We want to find the pressure at which W4Si3Ge5 (Imm2) has a lattice parameter b of 9.21 Å, allowing a tolerance of 0.01 Å. The calculations use r2SCAN+SOC in the unnamed plane-wave code. We were able to run the calculations at 0, 5, 10 and 15 GPa, and at no other settings.

The initial setting is 0 GPa, and it gives 9.29 Å. Because pressure usually shortens the lattice parameters, a result that is too high tells us which side of the range to try next. We therefore choose 10 GPa and obtain 9.14 Å. Based on a linear estimate through the last two runs, the target should lie at about 5.3 GPa. At 5 GPa, the nearest available setting, the result is 9.21 Å. The run at 5 GPa gives 9.21 Å, which meets the target of 9.21 Å. In total, three runs were needed.